## Solution: the biaxial strain in the (001) plane needed for a given volume per atom of CsAuSe (Cmcm)

Problem: find the biaxial strain in the (001) plane for which the volume per atom of CsAuSe (Cmcm) is 36.099 Å³, within 0.050 Å³. Method: calculations with PBEsol, carried out in GPAW. Keep in mind that the crystal can be computed at 0, +0.75, +1.5 and +2.25 % only.

Starting at +2.25 %, we obtain 36.471 Å³.

The value so far is too high. Since stretching a crystal usually gives it more volume, the next setting to try is +1.5 %, which gives 36.112 Å³.

No more runs are needed, since this result is within the tolerance of the target.